Calculations with PBE in the unnamed code are used to determine the share of Na replaced by Ag at which Na3CuI4 (P-43m) attains a formation energy of −0.343 eV/atom, to within 0.040 eV/atom. At our disposal are runs at the settings 0, 33.3, 66.7 and 100 % and at no others, and it is within this set that the answer has to be found.

We begin at 66.7 %, where the calculation gives −0.563 eV/atom. The value so far lies below the target, but one run alone does not reveal the direction in which to move, so a second is made at 33.3 %, giving −0.797 eV/atom. A straight line through the last two runs reaches the target at about 98 %. The nearest available setting is 100 %, which gives −0.333 eV/atom. With this value inside the tolerance, the search comes to an end.